At which share of W replaced by Mn does the mean nearest-neighbour distance of W (bcc) reach 2.57 Å, within 0.01 Å? We answer this with PBEsol calculations in VASP. Our choice is restricted to 0, 25, 50 and 75 %, because these are the only settings at which a run can be done.

Our first calculation is at 25 %. It gives 2.66 Å. That is too high, and from a single run we cannot tell which way to go. A second run at 0 % gives 2.73 Å. A straight line through the last two runs reaches the target at about 57 %. The nearest setting available is 50 %, and it gives 2.57 Å. This matches the target of 2.57 Å within the tolerance, so the search stops after three runs.